Find the pressure that brings the lattice parameter b of BiSbN2Cl2 (Cmmm) to 10.0470 Å within 0.0100 Å. Calculations use PET-OMat-S in UPET. Calculations can only be run at the following settings: 0, 1.5, 3 and 4.5 GPa.

Run 1 at 4.5 GPa: 9.9750 Å. The value so far is too low. Since pressure usually shortens the lattice parameters, the next setting to try is 1.5 GPa, which gives 10.1268 Å. A linear estimate from the last two runs puts the target near 3.1 GPa. We take the closest setting, 3 GPa, and obtain 10.0448 Å. The result agrees with the target of 10.0470 Å within the tolerance, so no further runs are needed.